Ni2SiGe (P2_1/m): setting the strain normal to the plane by adjusting the biaxial strain in the (100) plane

You wanted to know what biaxial strain in the (100) plane brings the strain normal to the plane of Ni2SiGe (P2_1/m) to -0.59 %, give or take 0.20 %. I ran PBEsol calculations in VASP 6.6.1 to find out. The set-up only allows runs at -1.6, -0.8, +0.8 and +1.6 %, so I can't check any intermediate values.

To begin with I did a run at +1.6 % and got -1.38 %. Because a crystal that is stretched in a plane usually gets thinner across it, a value that is too low tells you which side of the range to search. I therefore went to -0.8 % and got 0.98 %. A straight line through the last two runs reaches the target at about +0.80 %. The nearest available setting is +0.8 %, which gave -0.72 %. That falls within the tolerance, so no further runs were needed.